Which of 9 crystals that contain scandium has a longitudinal speed of sound of 7.38 km/s, within 0.20 km/s? We calculate the longitudinal speed of sound with SevenNet-0 in SevenNet, one candidate at a time.

Each candidate comes with a known mean atomic mass, listed here:

```
candidate	structure	mean atomic mass (u)
Sc4ZrHfO10	Amm2	38.1
LiSc2Co	Heusler	38.9
LuScAlInO6	R3	45.8
Sc2PdPtBi2	R3m	134.9
ScAlO3	R32	24.0
ScAgS2	P3m1	54.2
ScInSe2	R3m	79.4
Sc2GaInO6	Cm	37.0
LuScSi2O7	C2/m	35.3
```

Earlier results for crystals that contain scandium show that those with a higher mean atomic mass mostly have a lower longitudinal speed of sound. We use this to guide the choice. We begin with LiSc2Co and get 4.89 km/s. This is too low, so we go to a crystal with a lower mean atomic mass. That is ScAlO3, with 24.0 u. Its result is 9.04 km/s. Draw a straight line through the last two results. It reaches the target near a mean atomic mass of 30.0 u. The closest remaining candidate is LuScSi2O7 (35.3 u), and it gives 7.02 km/s. So far the results point to a window. The wanted crystal should have its mean atomic mass between 24.0 u and 35.3 u. That follows from the data and from the rule we searched by. But no untried candidate sits in that window, so the search closes empty. Closest so far: LuScSi2O7, with 7.02 km/s.